**Which of the crystals of three elements has the wanted Young's modulus**

Here, 13 crystals of three elements are candidates, and the task is to find one whose Young's modulus is 178.7 GPa, within 10.0 GPa. Young's modulus is calculated for each in turn with GFN1-xTB in tblite.

From earlier calculations, the mean nearest-neighbour distance is known for every candidate:

| candidate | mean nearest-neighbour distance (Å) |
|---|---|
| Al3Ga4As7 (Cm) | 2.444 |
| GeSiC2 (P-4m2) | 1.951 |
| Ga4SbAs3 (P6_3mc) | 2.521 |
| HfV3C4 (C2/m) | 2.041 |
| Si3Ge2Sn (Cm) | 2.451 |
| In6AsP5 (P-4m2) | 2.588 |
| B6PN5 (R3) | 1.617 |
| Al2AsP (P4/mmm) | 2.554 |
| Zr2Se3S (P2_1) | 2.639 |
| Al3In2P5 (Imm2) | 2.421 |
| Si2Ge7Sn (R3m) | 2.487 |
| ZnPb6Se7 (R-3m) | 2.924 |
| Ga2InP3 (P6_3mc) | 2.449 |

Guiding the choice here is a trend from earlier results for crystals of three elements, in which a larger mean nearest-neighbour distance mostly comes with a lower Young's modulus.

In6AsP5 is the first candidate. Its Young's modulus is 61.4 GPa.

Al3In2P5 follows, as its mean nearest-neighbour distance of 2.421 Å is smaller and the last result was too low. The result is 83.6 GPa.

Using a straight line through the last two results, the target mean nearest-neighbour distance is about 1.706 Å. Among the remaining candidates B6PN5 is closest, at 1.617 Å, and yields 637.2 GPa.

HfV3C4 follows, as its mean nearest-neighbour distance of 2.041 Å is larger and the last result was too high. The result is 272.7 GPa.

After four runs, no crystal matching the target of 178.7 GPa was found. The results and the search rule place the required mean nearest-neighbour distance between 2.041 Å and 2.421 Å. No remaining candidate lies in this interval. Closest so far: HfV3C4, with 272.7 GPa.